A search is made among 10 crystals of space group P3m1 for a maximum zone-centre phonon frequency without LO shift of 829.53 cm⁻¹, within 20.00 cm⁻¹. One candidate at a time is calculated, with SevenNet-0 in SevenNet 0.13.0. For guidance, the already known mean atomic mass of every candidate is tabulated below.

| candidate | mean atomic mass (u) |
|---|---|
| In6AsP5 | 76.56 |
| GaBP2 | 35.62 |
| GaBiN2 | 76.68 |
| Ni2SeS | 57.10 |
| InAgAuPd | 131.52 |
| NbSi7C8 | 24.10 |
| GaIn3Sb2As2 | 100.94 |
| Ta2WCN2 | 97.63 |
| BaSnCO | 71.01 |
| ZrWN2 | 75.77 |

Among crystals of space group P3m1, a higher mean atomic mass has mostly gone with a lower maximum zone-centre phonon frequency without LO shift in earlier results. The choice is guided by this. For GaBP2, taken first, the maximum zone-centre phonon frequency without LO shift is 599.95 cm⁻¹. Too low. Next comes NbSi7C8, whose mean atomic mass is lower (24.10 u). Result: 841.87 cm⁻¹. With this, a crystal matching the target of 829.53 cm⁻¹ is identified. The search ends here.